We search for the pressure at which the density of LuYGa2O6 (I-42m) reaches 7.46 g/cm³ within 0.02 g/cm³, computing each run with PBE in VASP. The setup permits runs at 0, 2.5, 5, 7.5 and 10 GPa. No intermediate or further settings enter the calculation.

We start at 7.5 GPa and obtain 7.76 g/cm³. The current value is too high. Since pressure raises the density, the search moves to 2.5 GPa, which gives 7.56 g/cm³. Drawing a straight line through the last two results, we expect the target at about 0.0 GPa. The run at 0 GPa, the nearest setting, yields 7.46 g/cm³. That meets the tolerance, so no further run is needed.

The table that follows gives the complete list of runs, ordered as we perform them.

\begin{tabular}{lr}
\hline
pressure (GPa) & density (g/cm³) \\
\hline
7.5 & 7.76 \\
2.5 & 7.56 \\
0 & 7.46 \\
\hline
\end{tabular}